This section determines the pressure at which the lattice parameter a of SrS (rock salt) reaches 5.91 Å, within 0.01 Å, using PBEsol calculations in VASP. Calculations are available only at the settings 0, 2, 4, 6 and 8 GPa.

The first run, at 8 GPa, gives 5.75 Å. It is known that pressure usually shortens the lattice parameters. As the result so far is too low, the search moves to 4 GPa, where the value is 5.85 Å.

A straight line through the last two runs reaches the target at about 1.6 GPa. The nearest available setting is 2 GPa, which gives 5.91 Å. This is within the tolerance, and the search ends after three runs.